Here I determine the strain along [0001] under uniaxial stress at which LiInO2 (R-3m) reaches a mean nearest-neighbour distance of 2.223 Å, within 0.001 Å, by calculation with LAK in VASP. I can only carry out calculations at -1.5, -0.75, 0, +0.75 and +1.5 % and at no other setting.

My first calculation is at -1.5 %, and the result is 2.218 Å. With the value too low, I use the fact that stretching a crystal usually moves its atoms apart and pick 0 % next. This gives 2.223 Å. This satisfies the tolerance, so no further run is needed.